The formation energy of crystals that contain antimony and a search for a chosen value

We are looking for a crystal among 14 crystals that contain antimony whose formation energy is 0.094 eV/atom to within 0.020 eV/atom. The formation energy is calculated for one candidate after another, using N12 in VASP 6.6.1.

For each candidate, the mean nearest-neighbour distance is known from previous calculations. These values are collected here.

```
candidate,structure,mean nearest-neighbour distance (Å)
Cu2HgSbS4,I-42m,2.36
ZnSnSb2,I-42d,2.69
Cu2AgSbS4,I-42m,2.33
AlGaInSb3,P3m1,2.68
Sb2SeO2,I4/mmm,2.41
InSb,Pmna,2.99
In6Bi2Sb3P,Cm,2.75
ZnSnSbP,Cc,2.47
Ga4SbAs3,Cm,2.47
MgGeSb2,I-42d,2.68
LiCu2SbS4,I-42m,2.31
NaCu2SbS4,I-42m,2.37
Al3SbAs2,Imm2,2.47
In6Sb3As2P,Cm,2.65
```

A useful guide here comes from earlier results for crystals that contain antimony. In these, a larger mean nearest-neighbour distance is mostly found together with a higher formation energy, and we chose candidates accordingly.

We start with In6Sb3As2P. Its formation energy is −0.073 eV/atom.

We need to bring the value up, so the next crystal should have a larger mean nearest-neighbour distance. We pick In6Bi2Sb3P (2.75 Å) and get 0.023 eV/atom.

That is too low. The next candidate should have a larger mean nearest-neighbour distance, so we choose InSb, with 2.99 Å, and obtain 0.091 eV/atom.

This is the crystal we were looking for, so the search ends here after three runs.